## Finding the biaxial strain in the (0001) plane that gives Sr3HfTi2O9 (P-3m1) a chosen maximum zone-centre phonon frequency without LO shift

Question: at which biaxial strain in the (0001) plane does the maximum zone-centre phonon frequency without LO shift of Sr3HfTi2O9 (P-3m1) reach 904 cm⁻¹, within 5 cm⁻¹? Calculations with PBEsol in VASP 6.6.1 answer it. Runs are possible only at the following settings: -3, -1.5, 0, +1.5 and +3 %.

Starting at 0 %, the result is 856 cm⁻¹.
Since the value is too low and the direction is not yet known, the next run is at +3 %. It gives 802 cm⁻¹.
By a straight line through the last two points, the target lies at about −2.7 %. −3 % is nearest and gives 905 cm⁻¹.
That is within the tolerance. The search stops here, after three runs.